Calculations with PBEsol in VASP, one candidate at a time, are used to find which of 11 crystals that contain manganese has a formation energy of −2.45 eV/atom, allowing 0.09 eV/atom. What is known beforehand is the mean atomic mass of each crystal, listed in the table below.

```
candidate,structure,mean atomic mass (u)
Sr2Mn2O5,Pbam,41
MnNiPd2O4,P2/m,49
TiMnCo4Sn2,P4/mmm,72
Mg3MnO4,C2/m,24
MnFeP2O6,R3m,27
MnFe3Co10,P3m1,58
Mn2ReSi,Heusler,81
MnPtTeSe,Pmma,114
ScMn2Sb2,P-3m1,80
Mn3Ge2Pb,P6/mmm,86
MnFe2Co3Ni6,Pmm2,58
```

Earlier results for crystals that contain manganese offer a useful guide: among them, a higher mean atomic mass mostly goes with a higher formation energy. That pattern shapes the choice of which candidate to try.

To start with, MnFe2Co3Ni6 is calculated and gives −0.04 eV/atom. The value lies above the target. A lower mean atomic mass is needed, and Mg3MnO4, with 24 u, gives −2.42 eV/atom. This result is close enough to the target of −2.45 eV/atom, which makes this crystal the one sought.